**A prescribed minimum optical phonon frequency for PbSb2O6 (P-31m) and the pressure required to reach it**

For PbSb2O6 (P-31m), the pressure is sought at which the minimum optical phonon frequency amounts to 73 cm⁻¹, with a tolerance of 1 cm⁻¹. Calculations with PBE in VASP 6.6.1 serve to find it. The settings open to calculation are restricted to 0, 1.5, 3, 4.5 and 6 GPa.

The first run, at 0 GPa, gives 69 cm⁻¹.

The first run was made at the outermost setting available, and the value it gave lies below the target. Only settings on one side therefore remain, and the next run is made at 3 GPa, which gives 81 cm⁻¹.

A straight line through the last two runs reaches the target at about 1.0 GPa. The nearest available setting is 1.5 GPa, which gives 75 cm⁻¹.

Neither 0 GPa nor 1.5 GPa gives a result within the tolerance, even though these two neighbouring settings bracket the target of 73 cm⁻¹. The closer of the two is 1.5 GPa, with 75 cm⁻¹. By linear interpolation, the target would be met at about 1.0 GPa.